Among 10 crystals that contain zinc, one is to be found whose band gap equals 0.951 eV within a tolerance of 0.100 eV. The candidates are calculated one after another, with RPBE in Quantum ESPRESSO. Prior to these calculations, each crystal structure was relaxed with PBEsol. For all candidates, the mean atomic mass is known in advance. The values are as follows.

| candidate | structure | mean atomic mass (u) |
|---|---|---|
| ZnS | zinc blende | 48.7 |
| ZnCdHgTe3 | P1 | 126.9 |
| Zn2SeS | Cm | 60.4 |
| ZnCdW2O6 | R32 | 64.1 |
| NaZnSb | P4/nmm | 70.0 |
| ZnS | P6_3mc | 48.7 |
| ZnCdTeSe | P3m1 | 96.1 |
| ZnHg4Te5 | R3m | 150.6 |
| Zn2Cd2TeSe2S | P3m1 | 84.1 |
| Zn3SeS2 | P3m1 | 56.5 |

For crystals that contain zinc, earlier results indicate that the band gap is mostly smaller where the mean atomic mass is higher. This trend is used in choosing the next candidate.

The first candidate is ZnCdHgTe3, and its band gap is found to be 0.480 eV. This is too low, so a crystal with a lower mean atomic mass is taken next: ZnCdTeSe, whose mean atomic mass is 96.1 u. It gives 0.935 eV. The crystal sought has thus been found, after two runs.